The aim is to find which of 10 crystals of space group Pmc2_1 has a density of 11.0 g/cm³, within 0.3 g/cm³. The density is calculated with optB88-vdW in CP2K 2026.2, one candidate at a time. The mean atomic mass of each candidate is known beforehand and appears in the table below.

| candidate | mean atomic mass (u) |
|---|---|
| PdIrGe2 | 111.0 |
| PdPtSi2 | 89.4 |
| AuBS2 | 68.0 |
| Ge2SeS | 64.1 |
| WMoP2I2 | 99.3 |
| PdPtGe2 | 111.7 |
| ReMoP2I2 | 99.7 |
| AgBS2 | 45.7 |
| TiMoSi2 | 50.0 |
| PdRuGe2 | 88.2 |

Among crystals of space group Pmc2_1, a higher mean atomic mass has mostly gone together with a higher density in earlier results, and the search uses this as a guide.

The search starts with WMoP2I2. Its calculated density is 6.9 g/cm³.

To raise the value toward the target, we move to a higher mean atomic mass with PdPtGe2, whose mean atomic mass is 111.7 u. Its result is 10.8 g/cm³.

Its result matches the target of 11.0 g/cm³ within the tolerance, so the search stops after two runs with this crystal.